This search looks for a crystal among 8 crystals that contain arsenic whose Young's modulus comes to 311.6 GPa, to within 0.9 GPa. Each is calculated in turn with GFN1-xTB in tblite.

For each candidate, volume per atom is already known from earlier calculations:

```
candidate           volume per atom (Å³)
Al4Ga2As5P (P3m1)                  22.28
Al4As3P (P-43m)                    21.55
Al2Ga3InAs4P2 (Pm)                 23.08
Al5Ga2As6P (Cm)                    22.20
Al2Ga2As3P (Amm2)                  22.46
AlGa2As2P (Cm)                     22.71
Al3BAs2P2 (Pmm2)                   19.08
B3AsP2 (Imm2)                      12.33
```

The choice follows a trend seen before in crystals that contain arsenic. A larger volume per atom there mostly means a lower Young's modulus.

First candidate: Al5Ga2As6P. Young's modulus: 78.2 GPa. Result too low. Next candidate B3AsP2, volume per atom 12.33 Å³, smaller than before. Result 311.3 GPa. The result is close enough to 311.6 GPa, so this crystal is the one. Search finished.